## The band gap across crystals of space group C222_1 and the crystal closest to a target

We are looking among 8 crystals of space group C222_1 for one with a band gap of 0.4 eV, give or take 0.1 eV. Each candidate is calculated separately with PBE in GPAW. Structure relaxation was done first, with PBEsol, and the values here build on those structures. For all candidates the mean atomic mass is known in advance:

```
candidate  mean atomic mass (u)
Ga2InAs3                     80
Ga2InSb3                    103
Ga2InP3                      58
Na2ZnSiO4                    25
Al2GaP3                      36
MgZnHgTe3                   112
Al3AsP2                      36
Ga2InN3                      49
```

Among crystals of space group C222_1, a higher mean atomic mass has mostly gone with a smaller band gap in earlier results. That guides which candidate we try.

For Al2GaP3, the first candidate, the band gap is 1.6 eV. That is too high, so the next pick has a higher mean atomic mass: Ga2InAs3, at 80 u. It gives 0.2 eV. Below the target, so a lower mean atomic mass is next: Ga2InP3 with 58 u. Result: 1.4 eV. After three runs, the picture is this: the rule points to a mean atomic mass somewhere from 58 u to 80 u, and we have no untried candidate inside that range. The nearest result came from Ga2InAs3, with 0.2 eV.